Goal: find the biaxial strain in the (0001) plane at which Mo2Se3S (P3m1) has a minimum direct gap of 1.355 eV (±0.020 eV). All runs used LDA in GPAW. Runs are only available at -1.5, -0.75, 0, +0.75 and +1.5 %.

A first run at 0 % gives 1.261 eV.

That falls short, and the direction isn't clear from one run. At +0.75 % I get 1.177 eV.

A straight line through the last two runs reaches the target at about -0.84 %. The nearest available setting is -0.75 %, which gives 1.346 eV.

That is within the tolerance, so the search stops here.